At which biaxial strain in the (0001) plane does the density of CdS (wurtzite) come to 4.668 g/cm³, within 0.006 g/cm³? This question is addressed by PET-OMat-S calculations performed with UPET. The search is restricted to the discrete settings -2.4, -1.6, -0.8 and 0 %.

Starting at 0 %, we obtain 4.583 g/cm³.

The present value is too low. Because stretching a crystal usually lowers its density, the appropriate next setting is −1.6 %, and this yields 4.667 g/cm³. The target is reproduced within the tolerance, and the search terminates at this point.